Calculations with PBEsol in VASP 6.6.1 were used to find the biaxial strain in the (100) plane at which the mean nearest-neighbour distance of RuP2 (Pnnm) is 2.259 Å, within 0.002 Å. Only -3, -1.5, 0, +1.5 and +3 % can be run, and nothing in between.

I began at 0 % and got 2.270 Å. The value so far is too high. Since stretching a crystal usually moves its atoms apart, the next setting to try is −1.5 %, which gives 2.259 Å. That is close enough to 2.259 Å to be within the tolerance, so no further runs are needed.